For Fe2Ni3Pt3 (P4mm), we look for the biaxial strain in the (001) plane that brings the strain normal to the plane to -1.230 %, to within 0.300 %, using PBEsol calculations in VASP 6.6.1. Runs can be done only at -2, -1, +1 and +2 %, and at no other settings.

At -2 %, the first result is 2.619 %. So far the result is too high, and a crystal that is stretched in a plane usually gets thinner across it. That points to +1 %, and the run there gives -1.306 %. That falls within tolerance, which finishes the search in two runs. For exactly -1.230 %, interpolating between the runs gives a setting of about +0.94 %.